Setting the density of Ga2In2AsP3 (Pm) by variation of biaxial strain in the (001) plane

For Ga2In2AsP3 (Pm), the biaxial strain in the (001) plane was sought at which the density equalled 4.62 g/cm³ to within 0.01 g/cm³. The density was calculated with r2SCAN using VASP. The calculations were restricted to -0.75, 0, +0.75 and +1.5 %, and no other settings were available.

Starting at -0.75 %, the calculation gave a value of 4.78 g/cm³. The current value was too high, and because stretching a crystal usually lowers its density, the search turned to the side this implied. At 0 % the result was 4.72 g/cm³. From a linear estimate based on the last two runs, the target was expected at about +1.25 %. The next run, at +1.5 %, gave 4.62 g/cm³. This met the target of 4.62 g/cm³ within the tolerance, and no further runs were made.

Every run mentioned above appears in the following table, arranged in the order of execution.

```
strain (%)  density (g/cm³)
-0.75                  4.78
0                      4.72
1.5                    4.62
```